## Adjusting biaxial strain in the (10-10) plane to reach a set Fermi velocity for LiPd (WC type)

The Fermi velocity of LiPd (WC type) is to be brought to 7.57 ×10⁵ m/s (tolerance 0.02 ×10⁵ m/s) by varying the biaxial strain in the (10-10) plane. Each run uses WC+SOC in FLEUR. The crystal structures were relaxed beforehand with PBEsol. Only the following settings are open for runs: -1.5, 0, +1.5 and +3 %.

The first calculation, at 0 %, yields 7.46 ×10⁵ m/s.
Below target. To find the direction, a second run at +3 %: 7.26 ×10⁵ m/s.
Straight-line estimate: -1.7 %. Next run at the nearest available setting, -1.5 %. Result 7.58 ×10⁵ m/s.
That meets the target 7.57 ×10⁵ m/s within tolerance. Search stopped after three runs.